Task: among 12 crystals of space group P-4m2, find one with a mean nearest-neighbour distance of 1.96 Å to within 0.03 Å. Candidates are calculated one after another with SevenNet-l3i5 in SevenNet 0.13.0. Here is the mean atomic mass for every candidate, known before the search:

```
candidate      mean atomic mass (u)
Hf2Si4GeSnO16                    38
Hf4SiGeSn2O16                    55
In4AsP3                          78
MgZnHg2Se4                      101
GaInP2                           62
ZnCuO2                           40
Ga4AsP3                          56
Al4AsP3                          34
Hf3SnO8                          65
Zn4TeSeS2                        67
ZrNbGe2O8                        38
AlTlSb2                         119
```

Earlier work on crystals of space group P-4m2 suggests a rule of thumb: where the mean atomic mass is higher, the mean nearest-neighbour distance is mostly larger too. We follow it here. Starting with Hf2Si4GeSnO16: 1.71 Å. That falls short. Trying a higher mean atomic mass with Ga4AsP3 (56 u) gives 2.40 Å. Drawing a straight line through the two latest points suggests a mean atomic mass near 45 u. So next is ZnCuO2 (40 u): 1.99 Å. That settles it: this is the crystal we were looking for.